**Screening crystals with the zinc-blende structure for a crystal with a given band gap**

Using r2SCAN in VASP 6.6.1, we compute the band gap of 11 crystals with the zinc-blende structure one by one until a candidate reaches 3.402 eV within 0.100 eV.

Earlier calculations give the following values of formation energy for the candidates.

| candidate | formation energy (eV/atom) |
|---|---|
| CdS | -0.7957 |
| CuF | -0.9554 |
| MgO | -2.8870 |
| CdSe | -0.7526 |
| TaGe | 0.9831 |
| MgSe | -1.4699 |
| CdTe | -0.5636 |
| RuSi | 0.2647 |
| PtSi | -0.4245 |
| HgTe | -0.1944 |
| SiGe | 0.0219 |

The choice of candidates follows a trend seen in earlier results for crystals with the zinc-blende structure. In these, a higher formation energy usually comes with a smaller band gap. For CdTe, the first candidate, the calculation gives 1.156 eV. The result lies below the target, which points to MgSe with its lower formation energy of -1.4699 eV/atom. It yields 3.338 eV. This crystal is therefore the one we look for, and the search ends.